**Adjusting biaxial strain in the (001) plane in KTaO3 (cubic perovskite) until the mean nearest-neighbour distance matches the target**

I want to find the biaxial strain in the (001) plane at which the mean nearest-neighbour distance of KTaO3 (cubic perovskite) reaches 2.1692 Å, within 0.0030 Å, using PW91 calculations in GPAW 26.7.0. My runs have to be done at one of -2, -1, 0, +1 and +2 %.

At 0 % the result is 2.1781 Å. So far the result is too high. I know that stretching a crystal usually moves its atoms apart, so the next setting to try was −2 %. It gave 2.1455 Å. Drawing a straight line through the last two points puts the target near −0.5 %. At −1 %, the nearest available, the result is 2.1618 Å. End of search, no setting found. The results for the neighbouring settings −1 % and 0 % bracket 2.1692 Å, yet both miss the tolerance. Best is −1 %, giving 2.1618 Å. By linear interpolation the target would sit near −0.5 %.